# Tuning the density of ZrO2 (P4_2/mnm) by biaxial strain in the (100) plane

This entry determines, by PBE calculations in CP2K 2026.2, the biaxial strain in the (100) plane at which ZrO2 (P4_2/mnm) attains a density of 5.28 g/cm³ within 0.01 g/cm³. The available settings are limited to -2.4, -1.2, 0, +1.2 and +2.4 %. No other settings can be run.

I start at +1.2 % and obtain 5.14 g/cm³. With the value too low at this point, I use the fact that stretching a crystal usually lowers its density. Accordingly I run -1.2 % next, which gives 5.22 g/cm³.

A straight line through the last two runs reaches the target at about -3.0 %. The nearest setting available is -2.4 %, which gives 5.28 g/cm³. With this value inside the tolerance, the search is complete after three runs.